Using LDA in VASP 6.6.1, we look for the pressure that brings the density of GaBSbAs (R3m) to 6.441 g/cm³, within 0.030 g/cm³. We're limited here, because the only settings available for a run are 0, 2.5, 5 and 7.5 GPa.

Beginning at 0 GPa, the result is 6.023 g/cm³.

The value so far is too low, and since pressure raises the density, the next setting to try is 2.5 GPa, which gives 6.236 g/cm³.

Drawing a straight line through the last two points puts the target near 4.9 GPa, so we go to 5 GPa, the closest available setting, and get 6.422 g/cm³.

That is within the tolerance of the target, so the search stops here.